The aim was to find which of 11 crystals of space group I-4 had a volume per atom of 31.343 Å³, within 0.800 Å³. The volume per atom was calculated for one candidate at a time with PET-OMAD-S in UPET 0.3.1. The mean atomic mass of every candidate was already known and is listed below.

| candidate | mean atomic mass (u) |
|---|---|
| WMoPb2O8 | 68.5 |
| Al2HgS4 | 54.7 |
| ZnCdC4S4N4 | 29.3 |
| Tl2CdTe4 | 147.4 |
| ZnCu2GeSe4 | 72.6 |
| CuAg2PS4 | 54.8 |
| Li2SnPbTe4 | 106.3 |
| ZnAlGaSe4 | 68.3 |
| HfZnCu2S4 | 62.4 |
| Mg2SiGeN4 | 25.7 |
| MgCu2GeSe4 | 67.5 |

In earlier results for crystals of space group I-4, those with a higher mean atomic mass mostly also had a larger volume per atom, and this trend guided the search. The first calculation, for Mg2SiGeN4, gave a volume per atom of 11.197 Å³. Being too low, this pointed to a crystal with a higher mean atomic mass. The choice was Li2SnPbTe4, with 106.3 u, and it gave 35.332 Å³. This was too high, so a crystal with a lower mean atomic mass came next: ZnCu2GeSe4, with a mean atomic mass of 72.6 u. It gave 21.374 Å³. The search closed without a result. From the values obtained and the rule that guided the choice of candidates, the mean atomic mass sought lay between 72.6 u and 106.3 u. Of the candidates still untried, none fell between these limits. Among the crystals computed, Li2SnPbTe4 was closest, at 35.332 Å³.